**Finding the pressure at which MoSe2 (P6_3/mmc) reaches a chosen mean nearest-neighbour distance**

For MoSe2 (P6_3/mmc), the question is what pressure gives a mean nearest-neighbour distance of 2.5198 Å, within 0.0006 Å. Runs at different settings were calculated in SIESTA 5.4.2 with LDA. It should be kept in mind that runs are possible only at 0, 1, 2 and 3 GPa.

Starting at 3 GPa, the calculated value is 2.5166 Å. Because pressure usually brings the atoms closer together, and the value at this point is too low, it makes sense to move to 1 GPa. This run gave 2.5240 Å. Following a straight line through the last two points, the target should be reached at about 2.1 GPa. At 2 GPa, the closest setting available, the result is 2.5202 Å. The result is within the tolerance, so the search is complete after three runs.